13 crystals that contain tellurium are candidates. Target band gap: 1.02 eV, within 0.04 eV. Each is calculated in turn with HSE06+D3(BJ) in VASP. Structures were relaxed beforehand with rev-vdW-DF2. The candidates, with mean atomic mass as already known:

| candidate | mean atomic mass (u) |
|---|---|
| GaInTeSe2 (Cm) | 94.02 |
| SiSbTe3 (R-3) | 106.53 |
| GeBiTe3 (R-3) | 132.88 |
| P2TeSeS (C2/m) | 60.12 |
| Si2Sb2TeS5 (P1) | 58.76 |
| GaTe (P-6m2) | 98.66 |
| SnTeSe (P3m1) | 108.43 |
| GaTe (P6_3/mmc) | 98.66 |
| Hf2TiTe6 (C2/m) | 130.05 |
| TiSn2Te6 (C2/m) | 116.77 |
| SiSbTe2S (P1) | 87.42 |
| Bi2TeSeS (C2/m) | 131.32 |
| Zr2TiTe6 (C2/m) | 110.66 |

The choice is guided by earlier results for crystals that contain tellurium: where the mean atomic mass is higher, the band gap is mostly smaller.

Start with GaTe (P6_3/mmc). Its band gap is 0.73 eV. The value lies below the target, and a candidate with a lower mean atomic mass is taken: GaInTeSe2 (94.02 u), which gives 0.00 eV. Contrary to the guide, GaInTeSe2 is further off. Mean atomic mass alone does not set the result. Continuing. Since we are below the target, we look for a lower mean atomic mass. For Si2Sb2TeS5 it is 58.76 u, and the result is 1.37 eV. By a straight line through the last two points, the target lies near 67.77 u in mean atomic mass. P2TeSeS (60.12 u) is nearest and gives 1.00 eV. This is the crystal sought, found after four runs.